# Searching crystals that contain nitrogen for a given minimum direct gap

Here is the search for a minimum direct gap of 2.6 eV, within 0.1 eV, among 14 crystals that contain nitrogen. Each candidate was calculated in turn with PW91 in VASP. From calculations done before, the volume per atom of each candidate is as follows:

\begin{tabular}{lrr}
\hline
candidate & structure & volume per atom (Å³) \\
\hline
ScAlGa2N4 & Pm & 12.15 \\
GaInN2 & P-4m2 & 13.80 \\
ScAl3N4 & Pm-3m & 9.38 \\
AlB2N3 & I-4m2 & 7.39 \\
ScAl2InN4 & P-42m & 12.80 \\
Al2GaInN4 & P-42m & 12.13 \\
Ge3N4 & P6\_3/m & 13.00 \\
YAl2InN4 & P-42m & 13.62 \\
Hf3N4 & I-43d & 15.57 \\
BN & wurtzite & 5.97 \\
ScAlN2 & P-4m2 & 12.57 \\
Si3N4 & I-43d & 9.75 \\
InAlN2 & P-4m2 & 13.10 \\
AlN & wurtzite & 10.62 \\
\hline
\end{tabular}

Earlier results for crystals that contain nitrogen show that those with a larger volume per atom mostly have a smaller minimum direct gap, so I used that to guide the choice.

The first candidate was AlN, and its minimum direct gap came out as 4.1 eV.

To bring the value down, I chose ScAlN2, with a larger volume per atom of 12.57 Å³, and it gave 2.9 eV.

A straight line through the last two results puts the target at a volume per atom of about 13.06 Å³. Of the candidates left, InAlN2 comes nearest (13.10 Å³), and it gave 1.0 eV.

Since the result was too low, I moved to a crystal with a smaller volume per atom, ScAl2InN4 (12.80 Å³), and got 2.5 eV.

Since this is within the tolerance, this crystal is the answer, found after four runs.